Here we search for the thickness of a film with (100) faces that brings the electron affinity of Na2BiSbO4 (C2) to 3.99 eV, to within 0.04 eV. Each trial is a calculation with PBE in Quantum ESPRESSO. Only 5.9, 8.8, 11.8 and 14.7 Å are available as settings for the runs, and any answer must be chosen from among them.

A first run at 8.8 Å gives us 3.75 eV.
This is too low, but from a single run we cannot yet tell which way to go, so we make a second run at 14.7 Å. It gives 4.00 eV.
The result lies within the tolerance, which means the search is finished. Reaching 3.99 eV took two runs.